Biaxial strain in its plane needed for a given minimum optical phonon frequency in ZrTiTe2Se2 (single layer)

At which biaxial strain in its plane does ZrTiTe2Se2 (single layer) reach a minimum optical phonon frequency of 68.44 cm⁻¹, within 0.60 cm⁻¹? Runs with PET-MAD-S 1.6 in UPET 0.3.1 answer this. The grid of settings is fixed at 0, +0.75, +1.5 and +3 %, so every run has to use one of these.

Starting at +3 %: 41.50 cm⁻¹. Run one sat at the edge of the available settings and came out too low. With one side left to search, +1.5 % is next. Result: 60.94 cm⁻¹. Drawing a line through the last two results gives about +0.92 %. At +0.75 % the result is 67.30 cm⁻¹. Moving further in the same direction, to 0 %: 68.74 cm⁻¹. The target is met within tolerance after four runs. No further runs. An interpolation puts exactly 68.44 cm⁻¹ at roughly +0.156 %.